## Finding a crystal with a set ionisation energy among films with (100) faces

To find the crystal among 8 films with (100) faces whose ionisation energy is 7.6 eV, within 0.1 eV, the candidates were calculated one by one with VASP at the PBEsol level.

The table below gives the mean nearest-neighbour distance for each candidate, taken from earlier calculations.

| candidate | crystal structure | film | mean nearest-neighbour distance (Å) |
|---|---|---|---|
| Cd5TeSe2S2(100) | I-4m2 | 8.6 Å | 2.5594 |
| NbCo2SbS2(100) | Pmn2_1 | 5.4 Å | 2.2085 |
| WO3(100) | P4/ncc | 10.5 Å | 1.7967 |
| Zn2TeSe(100) | Pmn2_1 | 8.3 Å | 2.4459 |
| ZrGeO4(100) | Cmmm | 9.8 Å | 1.9075 |
| TiO2(100) | – | 14 Å, O at the surface | 1.8700 |
| Ag5Br2Cl3(100) | Immm | 5.9 Å | 2.6795 |
| AlIn2As3(100) | I-4m2 | 10.5 Å | 2.5400 |

The choice of candidates was guided by earlier results for films with (100) faces, which show that those with a larger mean nearest-neighbour distance mostly have a lower ionisation energy.

1. I started with Zn2TeSe(100), and its ionisation energy comes out as 5.6 eV.
2. Because the last result is too low, ZrGeO4(100) was taken next, as its mean nearest-neighbour distance of 1.9075 Å is smaller, and the calculation gives 7.6 eV.

This meets the target: ZrGeO4(100) gives 7.6 eV, after two runs in total.